A series of HSE06 calculations with the unnamed plane-wave code was used to identify the strain along [0001] under uniaxial stress at which the band gap of Cd5Te2SeS2 (R3m) comes to 0.872 eV, within 0.007 eV. Prior to these calculations, the geometries were relaxed with r2SCAN. Calculations are available only at the following settings: -2.25, -1.5, -0.75 and 0 %.

An initial calculation at -2.25 % yields 0.950 eV.
A value above the target at the limiting setting restricted the search to the settings on the opposite side. Accordingly, -1.5 % was chosen for the second run, and it gave 0.922 eV.
A linear estimate from the last two results places the target near -0.16 %. At the closest available setting, 0 %, we obtain 0.858 eV.
Since the target falls between the values obtained at -1.5 % and 0 %, we chose -0.75 %, which lies between them. This yields 0.891 eV.
The search ends without a setting that meets the tolerance. The target of 0.872 eV falls between the results obtained at -0.75 % and 0 %, which are adjacent among the available settings. The nearest value, 0.858 eV, belongs to 0 %. A straight line between the two results would reach the target at about -0.32 %.